For ZnS (P6_3mc), the thickness of a film with (11-20) faces that gives an electron affinity of 3.23 eV, within 0.01 eV, is sought with r2SCAN calculations in the unnamed code. Structural relaxation used a different method, PBEsol. Runs can be made at 3.8, 5.7, 7.6 and 9.5 Å and at no other settings.

Starting at 7.6 Å gives 3.20 eV. This is below the target. To find the direction, a second run follows at 5.7 Å, giving 3.17 eV. The value moved away from the target, so the search turns to 9.5 Å: 3.23 eV. That is close enough to 3.23 eV, within tolerance, so no further run is made.